Search over thickness of a film with (001) faces for a target work function of Au2Pd (Cmcm)

The aim was to find the thickness of a film with (001) faces at which the work function of Au2Pd (Cmcm) reached 5.33 eV, within 0.01 eV. Each run was a PBE calculation in Quantum ESPRESSO. No runs were possible at settings other than 4.1, 6.2, 8.2 and 10.3 Å.

The first calculation was done at 8.2 Å and gave 5.20 eV.

The value was below the target. With only one run the direction was unknown, so a second run followed at 4.1 Å, giving 5.33 eV.

The result matched the target of 5.33 eV within the tolerance, and no further runs were made.